## Finding the biaxial strain in the (001) plane that gives YSe (rock salt) a chosen Fermi velocity

For YSe (rock salt), we search for the biaxial strain in the (001) plane that brings the Fermi velocity to 8.45 ×10⁵ m/s, allowing a deviation of 0.02 ×10⁵ m/s. All runs use PBE in VASP 6.6.1. Only the following settings are available for runs: -3, -2, -1 and 0 %.

A first calculation at -1 % yields 8.22 ×10⁵ m/s.
We are below the target and do not yet know in which direction the value rises, so a second run is made at -2 %. It yields 8.33 ×10⁵ m/s.
The linear estimate from the last two runs is about -3.1 %. The nearest setting we can use is -3 %, and it yields 8.44 ×10⁵ m/s.
That is within the tolerance, and the search is complete.